## Reaching a target minimum direct gap in Ga6As5P (Cm) through the biaxial strain in the (001) plane

The task is to find the biaxial strain in the (001) plane that gives Ga6As5P (Cm) a minimum direct gap of 0.506 eV within 0.008 eV. Each run is a PBEsol calculation in GPAW 26.7.0. These runs start from structures that had already been relaxed with PBE. The set of possible settings is fixed: -2.25, -1.5, -0.75 and 0 %.

A first calculation at 0 % returns 0.354 eV. The first result, taken at the outermost setting, was under the target. The search can only move one way from there, so -0.75 % followed, giving 0.415 eV. The direction was right, but the step was too small. Going further to -2.25 % gives 0.505 eV. That is within the tolerance, so the search stops here.

For reference, this is the full list of runs, in the sequence they were carried out:

```
strain (%),minimum direct gap (eV)
0,0.354
-0.75,0.415
-2.25,0.505
```